The aim is to find the share of Ga replaced by In at which the lattice parameter a of GaAs (zinc blende) reaches 6.0408 Å, within 0.0200 Å. This is determined by calculations with PBE+D3(BJ) in CP2K. Runs can be performed at 0, 25, 50, 75 and 100 %, and at no other setting.

The search starts at 50 %, with a result of 5.9211 Å. The value is too low. One run does not indicate the direction, so a second run follows at 100 %, giving 6.1375 Å. A linear estimate based on the last two runs points to about 78 %, and the nearest available setting, 75 %, yields 6.0291 Å. The result agrees with the target of 6.0408 Å within the tolerance, so no further runs were made.